Finding a crystal with a set bulk modulus among crystals of space group Fm-3m that contain gold

This search covers 8 crystals of space group Fm-3m that contain gold. It looks for a bulk modulus of 218.09 GPa, within 6.00 GPa. Each run is a PBEsol calculation in the unnamed code for a single candidate.

Earlier calculations give the formation energy for every candidate. The table lists them.

```
candidate  formation energy (eV/atom)
Ca6AuSiN2                      -0.754
CuAu7                           0.003
AuPt7                           0.030
Ni7Au                           0.083
InAu6Sn                        -0.066
Au7Sn                          -0.024
Li3Au                          -0.370
Cu7Au                           0.001
```

For crystals of space group Fm-3m that contain gold, earlier results link the formation energy to the bulk modulus. A higher formation energy mostly means a higher bulk modulus. Candidates are chosen accordingly.

The search starts with Li3Au. The calculated bulk modulus is 37.09 GPa. The result falls short. The search moves to a higher formation energy. The candidate is Ni7Au, at 0.083 eV/atom. The result is 219.72 GPa. The condition is fulfilled by this crystal. No further candidates are examined.